The biaxial strain in the (010) plane giving a strain normal to the plane of −0.8 % ± 0.2 % for Ge4Sn3Te7 (C2/m) is sought. Runs are made with PET-MAD-S 1.6 in UPET 0.3.1. Only the settings -3, -1.5, +1.5 and +3 % are available for calculation.

A first run at −3 % gives 1.9 %. Because a crystal that is stretched in a plane usually gets thinner across it, and the value obtained so far is too high, the search was moved to +1.5 %. This run gave −0.8 %. The value is within the tolerance, and the search was stopped here, after two runs.